### Required biaxial strain in the (110) plane for a given volume per atom of Nb5Ge3 (I4/mcm)

The question is at which biaxial strain in the (110) plane the volume per atom of Nb5Ge3 (I4/mcm) reaches 16.569 Å³, within 0.050 Å³. I answer it with PBE calculations in GPAW. My runs are limited to -4.5, -3, -1.5 and 0 %.

The first run, at 0 %, gives 16.922 Å³. Status: the value is too high. From physics, stretching a crystal usually gives it more volume. I therefore ran −1.5 % next, which returned 16.602 Å³. The result is within tolerance of the target, so no further runs are needed. Total: two runs.